# Search over biaxial strain in the (0001) plane for a set density of CdZnS2 (R3m)

Question: at which biaxial strain in the (0001) plane does the density of CdZnS2 (R3m) reach 4.59 g/cm³, within 0.01 g/cm³? Calculations with Stillinger-Weber in LAMMPS are used to find out. Calculations are limited to -3, -2, -1 and 0 %.

Run 1, at 0 %, yields 4.53 g/cm³.
Current value too low. As stretching a crystal usually lowers its density, -2 % is the setting to try now. It gives 4.65 g/cm³.
A straight line through the last two runs reaches the target at about -1.0 %. The nearest available setting is -1 %, which gives 4.59 g/cm³.
This meets the target of 4.59 g/cm³. Search ends.